In this search, the setting that changes is the strain along [11-20] under uniaxial stress, and the goal is a uniaxial stress of 1.4 GPa for ZnHgS2 (P3m1), within 0.1 GPa. All runs use SevenNet-l3i5 in SevenNet 0.13.0. It helps to keep in mind that the calculations cover just -3, -1.5, +1.5 and +3 %, and nothing beyond these settings.

The first run, at -1.5 %, gives -0.7 GPa.

It is known that more stretching needs more tensile stress. Because the result obtained so far is too low, the next run uses +1.5 %, and it yields 0.7 GPa.

A straight line through the last two runs reaches the target at about +3.0 %. The nearest available setting is +3 %, which gives 1.4 GPa.

The value now falls within the accepted range around the target, so the search is complete after three runs.

For reference, all the runs mentioned so far are collected here in the order they were made.

| strain (%) | uniaxial stress (GPa) |
|---|---|
| -1.5 | -0.7 |
| 1.5 | 0.7 |
| 3 | 1.4 |